To find which of 9 crystals of the CdI2 type reaches a Young's modulus of 86.2 GPa, to within 2.0 GPa, the candidates go through vdW-DF-C09 calculations in SIESTA one at a time. From earlier calculations, the volume per atom of each candidate is already known:

| candidate | volume per atom (Å³) |
|---|---|
| SnS2 | 22.50 |
| PtSe2 | 20.53 |
| PtTe2 | 25.01 |
| VS2 | 16.25 |
| TiS2 | 18.16 |
| HfS2 | 21.30 |
| ZrS2 | 21.74 |
| MgCl2 | 21.91 |
| CdCl2 | 23.98 |

Within crystals of the CdI2 type, earlier results link a larger volume per atom to a lower Young's modulus in most cases. That link steers the choice. For MgCl2, the first candidate, the result is 40.6 GPa. Since the result is too low, the search turns to VS2, whose volume per atom is smaller at 16.25 Å³. Its result is 103.8 GPa. The last two results, taken along a straight line, suggest a volume per atom of about 17.83 Å³. Among the remaining candidates, TiS2 with 18.16 Å³ lies closest. Its result is 86.2 GPa. That is close enough to the target to end the search, after three runs, with this crystal.